### Search over share of In replaced by Ga for a target band gap of InAs (zinc blende)

Using r2SCAN in the unnamed code, I searched for the share of In replaced by Ga at which InAs (zinc blende) has a band gap of 0.57 eV, within 0.04 eV. My runs can be set up at 25, 50, 75 and 100 % and nowhere else.

The first run, at 25 %, gives 0.21 eV. My first run used a setting at one end of the range, and its value came out too low. That leaves only the settings on one side, so I ran 75 % next. It gives 0.56 eV. That result lies close enough to the target of 0.57 eV, and the search stops after two runs.